# Locating a target value of maximum zone-centre phonon frequency without LO shift among crystals that contain germanium

We sought, among 13 crystals that contain germanium, a crystal with a maximum zone-centre phonon frequency without LO shift of 955.5 cm⁻¹, within 30.0 cm⁻¹. The maximum zone-centre phonon frequency without LO shift was calculated for one candidate at a time with GFN1-xTB in tblite 0.8.0.

Earlier calculations provide the volume per atom for every candidate. These values are collected in the following table.

| candidate | structure | volume per atom (Å³) |
|---|---|---|
| SiGe | P1 | 21.13 |
| Si2Ge5Sn3 | R3m | 26.01 |
| Si3Ge2PbC2 | Cmm2 | 17.28 |
| Si10GeSn5 | P2 | 24.37 |
| Si4GeSn | P3m1 | 23.86 |
| Ge3C | P-6m2 | 18.87 |
| Si14GeSn | P-4m2 | 22.62 |
| Si2Ge3Sn | Imm2 | 24.60 |
| GeC | Pnnm | 12.75 |
| Ge11Pb | P3m1 | 25.55 |
| Si7GeSn4 | Pm | 25.17 |
| GeC11 | P-6m2 | 10.57 |
| Ge7Pb | Pmm2 | 26.13 |

Among crystals that contain germanium, a larger volume per atom has in earlier results mostly gone with a lower maximum zone-centre phonon frequency without LO shift. The selection of candidates was guided accordingly. We began with Ge11Pb, obtaining a maximum zone-centre phonon frequency without LO shift of 229.0 cm⁻¹. Being below the target, this result points to a smaller volume per atom. Ge3C, with 18.87 Å³, was therefore calculated next and gives 777.1 cm⁻¹. Joining the last two points by a straight line suggests a volume per atom of roughly 16.70 Å³. We therefore calculated Si3Ge2PbC2 (17.28 Å³), the closest of those left, obtaining 728.9 cm⁻¹. Contrary to the expected trend, Si3Ge2PbC2 moves the result away from the target, so the volume per atom cannot be the sole guide. Being below the target, this result points to a smaller volume per atom. GeC, with 12.75 Å³, was therefore calculated next and gives 955.9 cm⁻¹. The search thus ends with this crystal, whose value agrees with the target of 955.5 cm⁻¹ within the tolerance.